A crystal with a chosen ionisation energy among films that contain selenium

Among 10 films that contain selenium, which one has an ionisation energy of 6.289 eV to within 0.060 eV? I find out by calculating candidates one by one with HSE06, in VASP. The structures used here had been relaxed beforehand with PBE, not with the method of the calculations themselves.

For each candidate, the table gives its band gap from earlier calculations.

| candidate | crystal structure | film | band gap (eV) |
|---|---|---|---|
| Ge2SnTe2Se(11-20) | P3m1 | 4.2 Å | 1.3 |
| CdHgSeS(11-20) | R3m | 4.3 Å | 2.4 |
| Sc2GeTe2Se2(010) | Imm2 | 8.7 Å | 1.4 |
| InAgSe2(110) | I-42d | 4.4 Å | 2.7 |
| Cd5Te3Se2(010) | Cm | 6.9 Å | 2.2 |
| Mg4TeSe3(11-20) | R3m | 6.5 Å | 3.1 |
| Ag2Se(001) | P2_12_12_1 | 15.4 Å | 0.4 |
| Pb2TeSe(11-20) | R-3m | 9.0 Å | 1.6 |
| Cd3SeS2(11-20) | P3m1 | 8.5 Å | 2.5 |
| Pb4SeS3(11-20) | R-3m | 10.7 Å | 0.7 |

Earlier results for films that contain selenium show that those with a larger band gap mostly have a higher ionisation energy, and I use this to guide the choice.

Beginning with Cd5Te3Se2(010), I get 5.956 eV. To bring the value up I take InAgSe2(110), whose band gap of 2.7 eV is larger. It yields 6.519 eV. A linear estimate from the last two results places the target near a band gap of 2.5 eV. The closest remaining candidate is Cd3SeS2(11-20) (2.5 eV). It gives 6.516 eV. To bring the value down I take CdHgSeS(11-20), whose band gap of 2.4 eV is smaller. It yields 6.248 eV. So CdHgSeS(11-20) is the answer, with 6.248 eV, found in four runs.